Which of 9 crystals of space group Amm2 has a density of 5.4 g/cm³, within 0.3 g/cm³? The density is calculated for one candidate at a time with PBE in VASP 6.6.1. For each candidate, the table gives the known mean atomic mass.

```
candidate      mean atomic mass (u)
Mg14ZnIn                         33
ZnBe3O4                          20
ZrHfCo4Si2Ge2                    71
MgIn                             70
Al2In2AsP3                       56
RbTaO3                           63
TaW                             182
MnFeNi3PdPt2                     98
Co5Ir                            81
```

In earlier results for crystals of space group Amm2, those with a higher mean atomic mass were mostly the ones with a higher density. This is used to pick the next candidate.

Starting with RbTaO3, the calculation gives 7.6 g/cm³. The next candidate, Mg14ZnIn, has a lower mean atomic mass (33 u), as the last result was too high. It gives 2.4 g/cm³. A straight line through the last two results puts the target at a mean atomic mass of about 50 u. Of the candidates left, Al2In2AsP3 comes nearest (56 u), and it gives 3.9 g/cm³. Search outcome: the results so far and the rule guiding the search indicate that the wanted crystal should have a mean atomic mass between 56 u and 63 u. None of the untried candidates falls in that range. The closest value found was that of Al2In2AsP3, at 3.9 g/cm³, after three runs.